Here is a search problem. For Si2SnCO8 (P3m1), at which pressure does the change in volume per atom come to -3.473 % within 0.200 %? The runs use PBEsol in the unnamed plane-wave code. The available settings are limited to 1.5, 3, 4.5 and 6 GPa.

Our first try is at 3 GPa, and it comes out at -2.052 %.

Since the result is too high and one point says nothing about the trend, we also try 6 GPa. This gives -3.910 %.

The target lies between the results at 3 GPa and 6 GPa, so we try 4.5 GPa, which lies between them. It gives -3.002 %.

Here the search runs out of settings. Between the neighbours 4.5 GPa and 6 GPa the result passes through -3.473 %, but neither lands within the tolerance. We report 6 GPa as the closest, with -3.910 %, and note that a straight line between the two results meets the target at about 5.3 GPa.